Among 10 crystals of three elements, the search looks for a mean nearest-neighbour distance of 2.43 Å, allowing 0.03 Å. Each candidate is calculated separately with PBEsol in VASP 6.6.1. Known beforehand for all candidates is the mean atomic mass, given here:

| candidate | structure | mean atomic mass (u) |
|---|---|---|
| ZnPd5Se | P4/mmm | 97 |
| Ge2SnN4 | Cc | 46 |
| NiPtAs4 | P2_1/c | 92 |
| AlCu2Ag | P-3m1 | 65 |
| Co2WMo | Cmmm | 99 |
| Mg4OsN4 | P-43m | 38 |
| KNbO2 | P6_3/mmc | 41 |
| Ta3CrC2 | P6_3/mmc | 103 |
| NdAlO3 | R-3c | 44 |
| LuVO4 | I4_1/a | 48 |

Among crystals of three elements, a higher mean atomic mass has mostly gone with a larger mean nearest-neighbour distance in earlier results. The search uses this as a guide.

1. For LuVO4, the first candidate, the mean nearest-neighbour distance is 1.82 Å.
2. This is too low, so the next candidate has a higher mean atomic mass: Co2WMo, with 99 u. It gives 2.61 Å.
3. The last two results define a straight line that reaches the target at a mean atomic mass of about 87 u. The next candidate, NiPtAs4 (92 u), gives 2.39 Å.
4. By a linear estimate, the target corresponds to a mean atomic mass of about 93 u. Among the remaining crystals, ZnPd5Se at 97 u is closest. It gives 2.57 Å.

Outcome: no crystal found. Taken together, the results and the search rule put the expected mean atomic mass between 92 u and 97 u. None of the candidates not yet computed falls in this interval. Closest value obtained: 2.39 Å, for NiPtAs4.